The target is a minimum direct gap of 5.6 eV, with a tolerance of 0.1 eV. We compute candidates from 13 crystals that contain gallium one after the other, using r2SCAN in GPAW 26.7.0. The crystal structures stem from an earlier relaxation with PBEsol.

We start from the mean atomic mass, which is known for all candidates:

```
candidate	mean atomic mass (u)
AlGa7P8 (P3m1)	48
Al4GaInN6 (Cm)	31
Al2GaInO6 (R3)	33
GaInCu2Se4 (I-4)	78
GaInN2 (P3m1)	53
YScGaInN4 (P2/m)	47
Al2GaInS6 (Pm)	43
YGaN2 (Cm)	47
Al5GaP6 (Pm)	33
GaInN2 (R3m)	53
LiGaS2 (Pna2_1)	35
Ga5InN6 (R3)	46
Al3GaO6 (R-3)	25
```

Among crystals that contain gallium, a higher mean atomic mass has mostly gone together with a smaller minimum direct gap in earlier results, and the search makes use of this.

For GaInCu2Se4, the first candidate, we obtain a minimum direct gap of 0.3 eV.

To raise the result, we pick Al4GaInN6, whose mean atomic mass is lower at 31 u. The calculation gives 2.8 eV.

Too low. Next comes Al3GaO6, with a lower mean atomic mass of 25 u. We obtain 5.6 eV.

That is within the tolerance, so the search has found its crystal.